Finding a target minimum direct gap among crystals that contain indium

Among 9 crystals that contain indium, we look for one whose minimum direct gap is 1.441 eV, to within 0.040 eV. Each candidate is calculated separately with HSE06, using the unnamed plane-wave code. The crystal structures used here had been relaxed beforehand with PBE+D3(BJ).

The following table shows the mean atomic mass for all candidates, taken as known.

```
candidate        mean atomic mass (u)
InSe (P6_3/mmc)                    97
In2SeS (P-3m1)                     85
In2TeSe (R3m)                     109
GaInTe2 (P-6m2)                   110
InSe (R3m)                         97
Ga3InS4 (P3m1)                     57
GaInS2 (P-6m2)                     62
In8Se7S (Cm)                       94
GaInSe2 (P-6m2)                    86
```

To choose among the candidates, we use a trend seen in earlier results for crystals that contain indium: those with a higher mean atomic mass mostly show a smaller minimum direct gap.

For GaInSe2, the first crystal we calculate, the minimum direct gap is 1.283 eV.

We are below the target, and a crystal with a lower mean atomic mass comes next: GaInS2, at 62 u. Its result is 1.915 eV.

The last two results give a linear estimate. The target should lie at a mean atomic mass of about 80 u. Among those left, In2SeS is closest at 85 u. It yields 1.350 eV.

At this point the search has found no crystal that fits. The wanted mean atomic mass should lie between 62 u and 85 u, as the results and the guiding rule indicate, and no candidate left to try lies in that range. Across three runs, the closest value was 1.350 eV, for In2SeS.